This section determines the biaxial strain in the (0001) plane at which InAlN2 (R3m) attains a strain normal to the plane of 0.375 %, within 0.050 %, using PBEsol calculations carried out in Quantum ESPRESSO. Calculations are available at -1, -0.5, +0.5 and +1 % and at no other settings.

Starting at +0.5 % gives a value of -0.258 %. It is known that a crystal that is stretched in a plane usually gets thinner across it. Given a value that is too low, the search turns to -1 %, where the result is 0.520 %.

Fitting a straight line to the last two runs gives an estimate of about -0.72 % for the target. With -0.5 % as the nearest available setting, the result is 0.260 %. Although the results for the neighbouring settings -1 % and -0.5 % enclose the target of 0.375 %, both remain outside the tolerance. The best of them is -0.5 %, which gives 0.260 %. By linear interpolation the target would be reached at about -0.72 %.